# Search over biaxial strain in the (0001) plane for the elastic constant C11 of SnS2 (CdI2 type)

The aim is the biaxial strain in the (0001) plane at which SnS2 (CdI2 type) has an elastic constant C11 of 120.27 GPa, within 1.00 GPa. Runs with PBE+D3(BJ) in Quantum ESPRESSO are used to find it. Runs are available only at -1.6, -0.8, 0, +0.8 and +1.6 %.

A first calculation at -0.8 % yields 133.52 GPa. Since the value is too high and its trend unknown, the next run goes to +0.8 % and gives 120.29 GPa. This is within the tolerance. The search ends after two runs.